### Crystals of space group R3: picking a crystal by its refractive index

Which of 10 crystals of space group R3 has a refractive index of 2.18, within 0.02? You calculate the refractive index for one candidate at a time with PBEsol in the unnamed code. For each candidate we already know the minimum direct gap from previous calculations, as the table shows.

| candidate | minimum direct gap (eV) |
|---|---|
| ZrTiZn2O6 | 3.245 |
| La2MgHfO6 | 4.465 |
| HfTiZn2O6 | 3.221 |
| MgSc2HfO6 | 4.619 |
| Y3AlO6 | 4.663 |
| TiZn2GeO6 | 2.939 |
| Lu2MgHfO6 | 4.478 |
| ScIn3O6 | 2.256 |
| TiZn2PbO6 | 1.605 |
| Si13Ge | 1.319 |

Among crystals of space group R3, those with a larger minimum direct gap mostly have a lower refractive index in earlier results, and this guides our choice.

The search begins with Y3AlO6. The calculation yields a refractive index of 2.05. That is too low, so the next candidate has a smaller minimum direct gap: La2MgHfO6, with 4.465 eV. It gives 2.18. The value is close enough to 2.18, so this crystal is the answer.